The strain along [0001] under uniaxial stress is sought at which the transverse strain of Al3AsP2 (P3m1) comes to -0.11 % (tolerance 0.02 %). Method: PBEsol in VASP 6.6.1. The available settings are -1, -0.5, +0.5 and +1 %, and no others.

At -1 %: 0.22 %. A crystal that is stretched in one direction usually shrinks across it. With the value too high, the search moves to -0.5 %, which gives 0.11 %.

A linear estimate puts the target at about +0.50 %, so +0.5 % is next and gives -0.11 %. The result is close enough to -0.11 %, so the search is complete after three runs.